### Sb2Te3 (R-3m): adjusting pressure to reach a given lattice parameter c

I ask at which pressure the lattice parameter c of Sb2Te3 (R-3m) reaches 28.1327 Å, within 0.0800 Å, and answer it with PBE+D3 calculations in CP2K. For this question I am restricted to runs at 0, 2, 4, 6 and 8 GPa.

The first run, at 0 GPa, gives 29.9242 Å. I next try 4 GPa, because the current value is too high and pressure usually shortens the lattice parameters. The run gives 28.6139 Å. Drawing a straight line through the two latest results, I expect the target at roughly 5.5 GPa. The nearest setting I can use is 6 GPa. It gives 28.3635 Å. From the last two runs, a straight line points to about 7.8 GPa. At 8 GPa, the nearest available setting, the result is 28.1523 Å. This result lies close enough to 28.1327 Å, and the search ends after four runs.